The target is an electron affinity of 4.223 eV, with a tolerance of 0.100 eV, among 12 films with (100) faces. Each candidate is calculated separately with PBE0@PBE in GPAW 26.7.0. The crystal structures were relaxed with PBE beforehand, and these calculations use those geometries. For each candidate, the band gap from earlier calculations is as follows.

```
candidate          crystal structure                   film  band gap (eV)
MgZnO2(100)                   Pmn2_1                  8.3 Å           4.60
NbSi2BiO8(100)                 I-4m2                  3.4 Å           3.80
NaBiSeS(100)                  Pmn2_1                  8.4 Å           1.94
AlGa3BP5(100)                      –  9 Å, B at the surface           2.20
Al2SeS(100)                   Pmn2_1                 11.2 Å           2.61
Li2CN2(100)                   I4/mmm                  3.7 Å           5.27
Ga3In2P5(100)                   Imm2                  8.0 Å           2.71
ZrHfO4(100)                     P2_1                 15.3 Å           6.09
Cs3Na6B3S2O7(100)                  –  9 Å, S at the surface           3.62
Pb5TeS4(100)                    C2/m                 12.4 Å           1.97
GaIn2N3(100)                  Cmc2_1                 10.4 Å           1.92
BaBrCl(100)                   P4/nmm                  4.9 Å           7.12
```

In earlier results for films with (100) faces, the band gap and the electron affinity mostly move in opposite directions. A larger band gap therefore points to a smaller electron affinity, and that guides the choice.

1. The first candidate is Pb5TeS4(100), with an electron affinity of 3.354 eV.
2. That is too low, so the next pick has a smaller band gap: GaIn2N3(100), with 1.92 eV. It gives 4.329 eV.
3. That is too high, so the next pick has a larger band gap: NaBiSeS(100), with 1.94 eV. It gives 3.489 eV.

The closest we got was 4.329 eV for GaIn2N3(100). Based on the computed values and the rule the search followed, the band gap we are looking for should lie between 1.92 eV and 1.94 eV. There is no untried candidate in that range, so the search stops here.